Here 13 crystals that contain gallium are searched for a longitudinal speed of sound of 3.650 km/s, within 0.200 km/s. CHGNet 0.3.0 runs in the chgnet package take them one after another. Known in advance, the mean atomic mass of each candidate is listed below:

| candidate | structure | mean atomic mass (u) |
|---|---|---|
| GaPt3 | Cu3Au type | 164 |
| AlGaIn2N4 | Pm | 48 |
| Ga4As3P | P-43m | 67 |
| Ca2VGaO6 | P2_1/c | 30 |
| CsGaRu2O6 | P4/mmm | 50 |
| GaN | wurtzite | 42 |
| GaAs | NiAs type | 72 |
| CsGaTc2O6 | P4/mmm | 49 |
| GaSb | zinc blende | 96 |
| GaAs | rock salt | 72 |
| GaInAs2 | P-4m2 | 84 |
| GaAlAs2 | P-4m2 | 62 |
| GaNi3 | Cu3Au type | 61 |

Earlier results for crystals that contain gallium show that a higher mean atomic mass mostly goes with a lower longitudinal speed of sound. This guides the choice.

A first run on CsGaTc2O6 returns a longitudinal speed of sound of 6.294 km/s.

The last result is above the target, so the search moves to a higher mean atomic mass. GaSb, with 96 u, gives 2.855 km/s.

Joining the last two results by a straight line points to a mean atomic mass of roughly 85 u. GaInAs2 lies nearest with 84 u and yields 3.241 km/s.

Too low. A crystal with a lower mean atomic mass comes next: GaAs (NiAs type), at 72 u. It gives 2.862 km/s.

Against the tendency, GaAs (NiAs type) landed further from the target. Clearly mean atomic mass alone does not decide. To bring the value up, the next candidate has a lower mean atomic mass: GaNi3 (61 u). It returns 4.986 km/s.

The last two points suggest, on a straight line, a mean atomic mass of about 68 u. With 67 u, Ga4As3P is the closest remaining choice, giving 3.635 km/s.

With this result, the crystal sought is identified.